The search looks among 12 crystals of space group Pmn2_1 for one with a density of 4.812 g/cm³ ± 0.200 g/cm³. Candidates are calculated one by one with PET-OMat-S in UPET 0.3.1.

The mean atomic mass of each candidate is already known and listed below.

```
candidate,mean atomic mass (u)
Ti2PdPtSi2,75.57
InNi2Bi,110.30
PdPtGe2,111.69
TiPdGe2,74.89
Pb2SeS,131.36
YVAs4,73.26
InCoCuSb,89.76
NbVO5,31.98
GaAlAs2,61.64
TiNbO4,34.13
HfNiSi2,73.34
In6FeOs,116.87
```

For crystals of space group Pmn2_1, earlier results indicate that the density is mostly higher where the mean atomic mass is higher. The choice of candidates follows this trend.

Candidate 1, InNi2Bi, yields 10.319 g/cm³. To bring the value down, TiNbO4 is chosen for its lower mean atomic mass of 34.13 u. It yields 4.928 g/cm³. This crystal meets the target of 4.812 g/cm³, and the search stops here.